Among 9 crystals with the fcc structure, the one with a bulk modulus of 149.35 GPa, within 10.00 GPa, was sought by calculating one candidate after another with rSCAN in VASP 6.6.1. The table below lists the volume per atom of each candidate, as known from earlier calculations.

| candidate | volume per atom (Å³) |
|---|---|
| Pt | 15.324 |
| Rh | 13.739 |
| Pd | 14.904 |
| Li | 21.070 |
| Ru | 13.577 |
| Au | 17.542 |
| Re | 14.737 |
| Ag | 17.219 |
| Ir | 14.304 |

For crystals with the fcc structure, previous results indicate that the bulk modulus is mostly lower when the volume per atom is larger, and the search made use of this.

1. For Li, the first candidate, the calculated bulk modulus is 12.67 GPa.
2. Being too low, the result leads to Au, a candidate with a smaller volume per atom of 17.542 Å³. Its calculation gives 155.97 GPa.

This is the crystal that was sought, and the search ends here.